At what share of Cs replaced by K does the formation energy of Cs2TiAg2Te4 (P4_2/mcm) come to -0.8242 eV/atom, within 0.0030 eV/atom? Calculations with r2SCAN in GPAW 26.7.0 provide the answer. Only a fixed set of settings could be run, namely 0, 25, 50, 75 and 100 %.

My first calculation was made at 75 % and gave -0.8381 eV/atom. The result lay below the target, and with only one run the direction was unclear. A run at 25 % gave -0.8714 eV/atom. A straight line through the last two runs reaches the target at about 96 %. The nearest available setting is 100 %, and it gave -0.8245 eV/atom. With this value inside the tolerance, I ended the search, having made three runs.